I had 17 crystals that contain magnesium and wanted one with a density of 1.878 g/cm³, give or take 0.100 g/cm³. Using PBE in VASP 6.6.1, I calculated the density for one candidate after another. For every candidate, the mean atomic mass is already known:

```
candidate           mean atomic mass (u)
MgS5 (P-62m)                          31
Mg2CdO3 (P4mm)                        35
Mg3As2 (Pm-3m)                        45
Mg8H (P-3m1)                          22
Mg3O (P6_3/mmc)                       22
MgH6 (P-6m2)                           4
SrMgCl4 (P4/mmm)                      42
MgPtS3 (P6/mmm)                       63
CaMg2Bi2 (P-3m1)                     101
Mg3CdSe4 (Amm2)                       63
MgTi2N (Cmmm)                         34
MgSe2 (P4_2/nnm)                      61
Mg8O7 (Imm2)                          20
Mg3Te2O (P-3m1)                       57
MgZn2TeS2 (Pmmm)                      58
Mg4S (P2_1/m)                         26
MgB2 (cubic Laves)                    15
```

Among crystals that contain magnesium, earlier results suggest that a higher mean atomic mass mostly goes with a higher density. That gave me a way to choose.

The first candidate is CaMg2Bi2, and its density comes out as 5.483 g/cm³. That is too high, so next comes a crystal with a lower mean atomic mass: Mg3O, with 22 u. It gives 1.939 g/cm³. With this, the search is over: this crystal is the one I was after.